For HfTiMoN3 (Imm2), the question is which biaxial strain in the (001) plane gives a density of 9.363 g/cm³, within 0.020 g/cm³. Calculations with PBE, run in VASP 6.6.1, are used to answer it. Keep in mind that runs exist only for 0, +1, +2 and +3 %, so the answer must be one of these settings.

The search starts at 0 %, and the value there is 9.553 g/cm³.
Because stretching a crystal usually lowers its density, a result that is too high tells us which side to search on. The next run uses +1 % and gives 9.451 g/cm³.
A linear estimate from the last two results puts the target near +1.9 %. We run the closest available setting, +2 %, and obtain 9.349 g/cm³.
Since this lies within the tolerance, the search is finished.

All runs discussed so far are collected in the following table, in the order they were made.

| strain (%) | density (g/cm³) |
|---|---|
| 0 | 9.553 |
| 1 | 9.451 |
| 2 | 9.349 |